### Data on Na3AsS4 (P-42_1c): thickness of a film with (001) faces and the resulting band gap

Runs with HSE06@PBE in GPAW 26.7.0 are used to find the thickness of a film with (001) faces at which Na3AsS4 (P-42_1c) has a band gap of 3.302 eV, to within 0.030 eV. The structures used had previously been relaxed with PBE. Calculations are available only at the following settings: 7.2, 10.8, 14.4 and 18 Å.

Starting at 18 Å, the result is 2.721 eV. The search proceeds to 14.4 Å and obtains 2.799 eV. This follows from the first run, made at the edge of the range, having returned too low a value, which left only one side to explore.

The change was in the right direction but too small. Going on to 7.2 Å gives 3.304 eV. That is close enough to 3.302 eV, and no further runs are made. In total three runs were needed.